Selection from films that contain lithium on the basis of ionisation energy

Which of 13 films that contain lithium has an ionisation energy of 6.042 eV, within 0.200 eV? Candidates are calculated one by one, using HSE06@PBE in GPAW. The crystal structures were relaxed beforehand with PBEsol. Values of band gap from earlier calculations are available for all candidates and are given here.

```
candidate	crystal structure	film	band gap (eV)
Li3Sb(110)	Fm-3m	6.9 Å	1.1
Na2Li2TeSe(11-20)	R3m	7.1 Å	3.0
LiF(110)	rock salt	15.6 Å	8.1
Li2ZnGeO4(010)	C2/m	5.8 Å	4.5
Li2S(110)	antifluorite	16.0 Å	4.4
LiZnP(110)	–	8 Å, Li at the surface	2.0
Li2CdSiO4(100)	C2/m	14.4 Å	3.2
RbLiF2(001)	C2/c	7.7 Å	7.1
CaLiP(10-10)	P-62m	6.0 Å	1.3
NaLiY2Se4(010)	C2/m	6.1 Å	2.3
Li2ZrN2(10-11)	P-3m1	5.0 Å	2.3
Li2O(111)	–	13 Å, Li at the surface	4.3
Li3AgPCl(11-20)	R3m	3.5 Å	2.0
```

For films that contain lithium, previous results indicate that the ionisation energy is mostly higher where the band gap is larger. The choice of the next candidate follows this trend.

1. We began with Li2CdSiO4(100), which gives 3.971 eV.
2. The value falls short of the target. We therefore moved to Li2ZnGeO4(010), whose band gap is larger at 4.5 eV, and obtained 7.677 eV.
3. The straight line through the two latest results meets the target at a band gap of about 3.9 eV. Among the remaining crystals Li2O(111), with 4.3 eV, is closest, and its result is 5.211 eV.
4. Next comes Li2S(110), chosen for its larger band gap of 4.4 eV because the last result was too low, and it yields 6.100 eV.

The result lies within tolerance of the target of 6.042 eV, so the search closes with this crystal.